For Sr2HfTiO6 (Fm-3m), the task is to find the biaxial strain in the (111) plane at which the density comes to 6.069 g/cm³, give or take 0.009 g/cm³. The runs were done with MACE-MPA-0 in MACE. Since the calculations can only be done at 0, +0.8, +1.6 and +2.4 %, the question really comes down to which of these settings gets closest.

At +1.6 %, the starting point, the result is 6.137 g/cm³.

The current result is too high, and stretching a crystal usually lowers its density. Putting those two together, the next setting to try was +2.4 %. It gave 6.073 g/cm³. This is close enough to the target of 6.069 g/cm³, and the search ends after two runs.